### Crystals that contain lead: selection by formation energy

The aim is to find which of 11 crystals that contain lead has a formation energy of −2.1148 eV/atom, within 0.0900 eV/atom. The formation energy is calculated with PBE in Quantum ESPRESSO, one candidate at a time. From earlier calculations, the volume per atom is known for every candidate. The values are shown below.

| candidate | structure | volume per atom (Å³) |
|---|---|---|
| CaZrSnPbO6 | F-43m | 14.059 |
| SiPb3 | R3m | 37.293 |
| Pb4SeS3 | R-3m | 27.749 |
| MoPbO3 | cubic perovskite | 12.999 |
| BaHfSnPbO6 | I-4 | 14.317 |
| Zn3PbTe4 | P3m1 | 33.355 |
| SnPb2TeS2 | I4mm | 30.714 |
| Pd2Pb | P6_3/mmc | 19.362 |
| BaTiSnPbO6 | Imm2 | 15.177 |
| NbAlPb2O6 | Pmm2 | 12.672 |
| ScTaPb2O6 | Amm2 | 14.175 |

Earlier results for crystals that contain lead indicate that the volume per atom and the formation energy mostly rise together. Candidates with a larger volume per atom are therefore expected to have a higher formation energy.

The first candidate is SnPb2TeS2, whose formation energy comes out as −0.4183 eV/atom. Because the last result is too high, the search moves to a crystal with a smaller volume per atom, namely BaTiSnPbO6 (15.177 Å³). The result is −2.1852 eV/atom. That result is within the tolerance, so this is the crystal that was sought.